For BaO2 (I4/mmm), the maximum zone-centre phonon frequency without LO shift depends on pressure. The aim is a value of 919 cm⁻¹, within 2 cm⁻¹. The calculations are done with PBEsol in VASP. The settings at which a calculation may be performed are restricted to 0, 2.5, 5, 7.5 and 10 GPa.

At 2.5 GPa, the first run yields 928 cm⁻¹.

This is too high. One run does not show which way to go. So the second run is at 7.5 GPa. It gives 943 cm⁻¹.

Draw a straight line through the last two results. It meets the target near −0.5 GPa. The closest setting is 0 GPa, which gives 919 cm⁻¹.

This is within the tolerance. The search ends here.